Aim: among 13 crystals that contain titanium, find one with a density of states at the Fermi level of 0.8 states/eV per atom, within 0.1 states/eV per atom. Candidates are calculated one by one with PBEsol in the unnamed plane-wave code. The table lists the mean nearest-neighbour distance of each candidate, as known from earlier calculations.

```
candidate    structure  mean nearest-neighbour distance (Å)
TiTa              R-3m                                2.909
TiTaRu2        Heusler                                2.680
Ca2TiMnO6       P4/mmm                                2.021
TiInN2          P4/mmm                                2.203
TiC          rock salt                                2.147
ZrTi2Co2        I4/mmm                                2.459
Ti3Au       Cu3Au type                                2.842
La2TiAlSe6      P4/mmm                                2.634
La2TiAlS6       P4/mmm                                2.499
TiNbS4            Cmmm                                2.378
ZrTiN2          P4/mmm                                2.197
TiNb3N4           Imm2                                2.181
YTi2Si2          P-3m1                                2.606
```

Since a larger mean nearest-neighbour distance has mostly meant a higher density of states at the Fermi level for crystals that contain titanium in earlier results, the next candidate is picked by its mean nearest-neighbour distance. The first candidate, La2TiAlS6, gives 0.4 states/eV per atom. The result is too low. Next comes TiTaRu2, whose mean nearest-neighbour distance is larger (2.680 Å). It gives 0.8 states/eV per atom. This crystal is the one the search was looking for.